# Matching a wanted effective hole mass within crystals that contain magnesium

The 12 crystals that contain magnesium are searched for an effective hole mass of 0.31 mₑ, within 0.04 mₑ, by calculating one candidate at a time with PBE in VASP.

The table lists the band gap of each candidate, as obtained in earlier calculations.

```
candidate	structure	band gap (eV)
Mg2Zn2TeSe3	Cm	1.4
MgZnCdO3	Imm2	0.8
MgZn3HgS5	R3m	0.9
Mg3Zn3N4	P2/m	0.9
MgZn7O8	R3m	0.8
MgMn2Se3	Cmcm	0.5
MgZn2CdSe2S2	Cmm2	1.4
Y2MgTe4	P-6m2	1.1
MgAlInO4	Imma	2.6
Mg4TiN4	P-43m	2.3
Mg5ZnO6	Cmmm	2.6
MgZn3CdTe5	R3m	0.8
```

The choice is guided by earlier results for crystals that contain magnesium: where the band gap is larger, the effective hole mass is mostly larger as well.

The search starts with Y2MgTe4, whose effective hole mass comes out as 0.72 mₑ. To bring the value down, MgZnCdO3 with a smaller band gap (0.8 eV) is calculated next: 0.57 mₑ. The result is too high, so MgMn2Se3 follows, with a smaller band gap of 0.5 eV. It yields 0.31 mₑ. This crystal meets the target 0.31 mₑ within the tolerance and ends the search after three runs.